Here it is shown how one of 10 crystals that contain sulfur can be found with a minimum direct gap within 0.1 eV of 0.9 eV. Each calculation is made with LAK in VASP 6.6.1 and covers a single candidate. Before these calculations, the crystal structures had been relaxed with PBE.

The mean atomic mass of each candidate is already known and is listed in the following table.

| candidate | structure | mean atomic mass (u) |
|---|---|---|
| ZnS | P6_3mc | 49 |
| Mg4Te2SeS | R3m | 58 |
| TaTlS3 | Pnma | 96 |
| AlAgSeS | I2_12_12_1 | 61 |
| ZnPb2SeS2 | P3m1 | 104 |
| MgCdS2 | P3m1 | 50 |
| Zn3Te2S | I-4m2 | 81 |
| GaAgSeS | I2_12_12_1 | 72 |
| GePb2SeS2 | P3m1 | 105 |
| BaPbSO | R3m | 98 |

For crystals that contain sulfur, the mean atomic mass and the minimum direct gap have mostly moved in opposite directions in earlier results: a higher mean atomic mass went with a smaller minimum direct gap. The next candidate is chosen on this basis. The search is started with BaPbSO. Its minimum direct gap comes out as 2.6 eV. The result lies above the target. For this reason GePb2SeS2 is taken next, as its mean atomic mass is higher (105 u). A value of 1.0 eV is obtained. This crystal is therefore the one that was looked for, and the search is complete.